This memo records a search among 9 crystals of space group R-3c for a bulk modulus of 22 GPa within 4 GPa, calculating one candidate at a time with PBEsol in VASP 6.6.1. Known formation energies of the candidates, from earlier calculations, are as follows.

| candidate | formation energy (eV/atom) |
|---|---|
| MgSiO3 | -2.63 |
| ScBO3 | -3.11 |
| CdGeO3 | -1.46 |
| CdCO3 | -1.42 |
| CdSiO3 | -2.00 |
| GaBO3 | -2.23 |
| NaS3N | 0.02 |
| Y2O3 | -3.65 |
| Ga2S3 | -0.57 |

Among crystals of space group R-3c, formation energy and bulk modulus mostly move in opposite directions in earlier results: a higher formation energy goes with a lower bulk modulus. The search uses this.

1. MgSiO3 is calculated first. Its bulk modulus is 108 GPa.
2. The last value is too high. Moving to a higher formation energy, the next candidate is CdCO3, with -1.42 eV/atom. It gives 103 GPa.
3. To bring the value down, a crystal with a higher formation energy is taken: NaS3N, at 0.02 eV/atom. Its result is 21 GPa.

Result accepted: NaS3N, with 21 GPa. This meets the target of 22 GPa after three runs.